## Search over biaxial strain in its plane for a target mean nearest-neighbour distance of Ca2FeClO3 (single layer)

The biaxial strain in its plane giving a mean nearest-neighbour distance of 2.1872 Å ± 0.0010 Å for Ca2FeClO3 (single layer) is sought. Runs are made with PBE in VASP. No settings other than -2, -1, 0, +1 and +2 % can be run.

At +1 %, 2.2008 Å is obtained.

Because stretching a crystal usually moves its atoms apart, and the value obtained so far is too high, the search was moved to 0 %. This run gave 2.1952 Å.

By a straight line through the two latest results, the target lies at about −1.4 %. The run at −1 %, nearest to it, gives 2.1865 Å.

The result lies within the tolerance of the target, so the search was ended after three runs.

The runs are summarised in the following table, in order of execution.

| strain (%) | mean nearest-neighbour distance (Å) |
|---|---|
| 1 | 2.2008 |
| 0 | 2.1952 |
| −1 | 2.1865 |